Which of 9 crystals of space group Cm that contain selenium has a band gap of 1.3 eV, within 0.1 eV? The band gap is calculated for one candidate at a time with r2SCAN in GPAW 26.7.0. Structures had previously been relaxed with PBE.

The candidates, with their known mean atomic mass:

| candidate | mean atomic mass (u) |
|---|---|
| Cd3TeSeS | 96.0 |
| Zn3TeSeS | 72.5 |
| Zn4TeSe3 | 78.3 |
| K2Na3Ag3Se4 | 65.6 |
| LiSbSe2 | 71.7 |
| Ti2Tl2AsPSe10 | 87.5 |
| Bi2SeC | 127.2 |
| Ge6SnTe6Se | 99.9 |
| Cd6SnTe6Se | 117.0 |

In earlier results for crystals of space group Cm that contain selenium, those with a higher mean atomic mass mostly showed a smaller band gap. Candidates are chosen with this in mind. Starting with LiSbSe2, the result is 0.2 eV. Too low, so the search turns to a lower mean atomic mass, choosing K2Na3Ag3Se4 (65.6 u), which gives 1.3 eV. This crystal is therefore the one sought, and the search ends.